## The band gap across crystals of space group C2 that contain oxygen and the search for a desired value

Among 10 crystals of space group C2 that contain oxygen, we seek one whose band gap is 2.89 eV within 0.10 eV, calculating candidates one by one with PBEsol in VASP 6.6.1.

The mean nearest-neighbour distance of every candidate is already known from previous calculations. The values are as follows.

| candidate | mean nearest-neighbour distance (Å) |
|---|---|
| Nb6SiC2O3 | 2.2363 |
| Y3Sc3Ta2O14 | 2.0379 |
| ZrTi2O6 | 1.8235 |
| RbCuH2O2 | 1.4128 |
| Li4TaNb2BiO12 | 1.9865 |
| MgZnCd4O6 | 2.0461 |
| Lu2TaNbO8 | 1.9534 |
| SnCO4 | 1.6443 |
| AlB2BiO6 | 1.4808 |
| Al3BiO6 | 1.7753 |

Which candidate to try is decided with reference to crystals of space group C2 that contain oxygen, for which earlier work shows that a larger mean nearest-neighbour distance is mostly accompanied by a smaller band gap.

The first candidate is ZrTi2O6, whose band gap comes out at 3.74 eV. Being too high, the result points towards a larger mean nearest-neighbour distance. The choice falls on Li4TaNb2BiO12 (1.9865 Å), which gives 1.48 eV. The two most recent results, taken as lying on a straight line, indicate a mean nearest-neighbour distance of approximately 1.8848 Å. Lu2TaNbO8, with 1.9534 Å, is closest to this and yields 3.57 eV. After three runs, the search ends without a match. The rule that guided it, together with the values obtained, points to a mean nearest-neighbour distance between 1.9534 Å and 1.9865 Å for a target of 2.89 eV, but no candidate left untried lies in that range. Of the crystals computed, Lu2TaNbO8 came closest, with 3.57 eV.